Looking among 8 crystals of space group R-3 that contain gold for a net spin moment per atom of 2.9 μB within 0.1 μB. Net spin moment per atom is calculated for one candidate at a time, with PBE+U in VASP. Earlier calculations give the volume per atom of each candidate:

<table>
<tr><th>candidate</th><th>volume per atom (Å³)</th></tr>
<tr><td>Gd3CoAu5</td><td>21.6</td></tr>
<tr><td>Gd6AuPd7</td><td>21.9</td></tr>
<tr><td>Gd3Au5Ru</td><td>21.7</td></tr>
<tr><td>SrEu2Au2</td><td>32.8</td></tr>
<tr><td>V4Cu3AuO12</td><td>10.1</td></tr>
<tr><td>NiAuF3</td><td>14.1</td></tr>
<tr><td>BaEu2Au2</td><td>34.4</td></tr>
<tr><td>Gd3CoCu3Au2</td><td>19.8</td></tr>
</table>

The choice is guided by earlier results for crystals of space group R-3 that contain gold: where the volume per atom is larger, the net spin moment per atom is mostly larger. Beginning with NiAuF3, the result is 0.4 μB. The result is too low, so BaEu2Au2 follows, its volume per atom larger at 34.4 Å³. Result 2.9 μB. This crystal lies within tolerance of the target, and the search is complete.